Search over biaxial strain in the (001) plane for the wanted strain normal to the plane of V4GaS8 (F-43m)

For V4GaS8 (F-43m), we are looking for the biaxial strain in the (001) plane that gives a strain normal to the plane of 0.6 % within 0.1 %. Each run is a PBEsol calculation in VASP 6.6.1. The available settings are -1.5, -0.75, +0.75 and +1.5 %, and nothing in between can be run.

The first run, at -1.5 %, gives 1.2 %. Our current value is too high, and a crystal that is stretched in a plane usually gets thinner across it. That tells us which side to search, so the next setting was -0.75 %, giving 0.6 %. That is within the tolerance, so the search ends here after two runs.